At which biaxial strain in the (0001) plane does the strain normal to the plane of Si3C (R3m) reach −0.72 %, to within 0.10 %? Calculations with PBE in GPAW can answer that. The search is confined to -2.4, -1.2, +1.2 and +2.4 %, as these are the only settings at which runs can be made.

At −2.4 %, the starting point, the result is 1.80 %.

The result so far is too high, and physics points the way: a crystal that is stretched in a plane usually gets thinner across it. Moving accordingly to −1.2 % gives 0.86 %.

A straight line through the last two runs reaches the target at about +0.8 %. The nearest available setting is +1.2 %, which gives −0.66 %.

Close enough: the search is complete.